Target band gap: a search over crystals of space group Immm that contain oxygen

This section looks for a band gap of 3.345 eV among 11 crystals of space group Immm that contain oxygen, with a tolerance of 0.100 eV. Calculations use PBE in SIESTA and are done one by one. The crystal structures were relaxed beforehand with PBEsol. For each candidate, the mean atomic mass is known in advance. The values are:

```
candidate,mean atomic mass (u)
HfTiMo2O8,45.52
Ge3PbO8,46.09
Mn2CoO3,36.13
Ti3NbO8,30.37
Zr2HfTiO8,44.73
WMoSi2O8,38.66
Ca2Hf4ZnSnO12,58.51
PbC3O8,30.94
Zr2HfO6,50.77
HfTiGe2O8,41.63
SiGeSn2O8,38.84
```

Earlier data on crystals of space group Immm that contain oxygen show a trend. A higher mean atomic mass mostly comes with a larger band gap. We start with Ge3PbO8, which gives 0.210 eV. To bring the value up, a crystal with a higher mean atomic mass is chosen. This is Ca2Hf4ZnSnO12 (58.51 u), which gives 3.249 eV. This crystal is the one that was looked for.